We want the Fermi velocity of Ti2PN (P4/mmm) to come to 5.211 ×10⁵ m/s, give or take 0.020 ×10⁵ m/s, and we look for the pressure that does this. Each run is a PBE calculation in VASP. Keep in mind that runs are possible only at 0, 3, 6, 9 and 12 GPa.

Our first calculation is at 0 GPa. It gives 5.124 ×10⁵ m/s. The first run used a setting at one end of the range, and its value came out too low. That leaves only settings on one side, so the next run uses 3 GPa, which gives 5.216 ×10⁵ m/s. Since this lies within the tolerance, we stop here.